Here is how I found the biaxial strain in the (001) plane at which Zn2SiO4 (I-42d) has a density of 4.82 g/cm³, to within 0.01 g/cm³. All runs were done with PBEsol in SIESTA. Runs are possible only at -3, -2, -1 and 0 %, so that is the set of settings to choose from.

My starting point was 0 %, and the result there was 4.71 g/cm³. Since the value was too low and stretching a crystal usually lowers its density, the sensible next step was -1 %. It gave 4.75 g/cm³.

From a linear estimate based on the last two runs, the target should lie near -2.8 %, so I went to the nearest available setting, -3 %, and got 4.82 g/cm³. Since this lies within the tolerance, the search was complete after three runs.